Runs with r2SCAN in the unnamed code determine at which biaxial strain in the (001) plane the mean nearest-neighbour distance of TiSiO4 (Cmmm) comes to 1.8266 Å, within 0.0006 Å. The available settings are limited to -1, -0.5, 0, +0.5 and +1 %.

We start at −1 % and obtain 1.8111 Å. The value so far is too low. Since stretching a crystal usually moves its atoms apart, the next setting is −0.5 %, which gives 1.8160 Å.

A straight line through the two latest results meets the target near +0.58 %, so +0.5 % is run next. It gives 1.8252 Å. The step was too small. Going further, to +1 %, gives 1.8283 Å. Settings +0.5 % and +1 % are neighbours, and their results lie on either side of the target, 1.8266 Å. Neither is within tolerance, so no setting qualifies. The closest result is 1.8252 Å, for +0.5 %, and a straight line between the two reaches the target at about +0.73 %.

All runs described above, in the order performed:

\begin{tabular}{lr}
\hline
strain (\%) & mean nearest-neighbour distance (Å) \\
\hline
-1 & 1.8111 \\
-0.5 & 1.8160 \\
0.5 & 1.8252 \\
1 & 1.8283 \\
\hline
\end{tabular}